### Finding the biaxial strain in the (001) plane that gives Si5GeC4 (Cm) the right volume per atom

Calculations with PET-OMAD-S in UPET are used to track down the biaxial strain in the (001) plane at which the volume per atom of Si5GeC4 (Cm) comes to 11.92 Å³, allowing a margin of 0.02 Å³. Runs are available at 0, +0.8, +1.6 and +2.4 % and at no other settings.

To begin with, a run at +2.4 % gives 12.33 Å³. So far the result is too high. Physics offers a guide here: stretching a crystal usually gives it more volume. Following that hint, the next run uses +1.6 % and yields 12.19 Å³.

On a linear estimate, the target lies at about +0.06 %. The nearest setting that can be used is 0 %, and it gives 11.91 Å³. The run at 0 % gives 11.91 Å³, close enough to 11.92 Å³. The search is complete.